Using MACE with MACE-MPA-0, a series of runs is made to locate the biaxial strain in the (010) plane at which the mean nearest-neighbour distance of FeAs (Pnma) matches 2.310 Å to within 0.001 Å. Runs may be carried out at -2.4, -1.2, 0, +1.2 and +2.4 %, and at no other settings.

The first run, at −2.4 %, gives 2.305 Å. It is known that stretching a crystal usually moves its atoms apart. With the present value too low, the search therefore moves to −1.2 %, which returns 2.310 Å. This is within tolerance of the target, so the search ends here.